Runs with PBEsol in VASP determine the strain along [010] under uniaxial stress at which TiSi2GeN4O2 (P1) has a mean nearest-neighbour distance of 1.7147 Å, within 0.0004 Å. Only the settings -2.4, -1.2, 0, +1.2 and +2.4 % are available for this search.

The search begins at 0 %, which yields 1.7170 Å.

So far the result is too high, and stretching a crystal usually moves its atoms apart. The next run therefore uses −1.2 % and yields 1.7149 Å. This result is close enough to 1.7147 Å, and the search ends after two runs.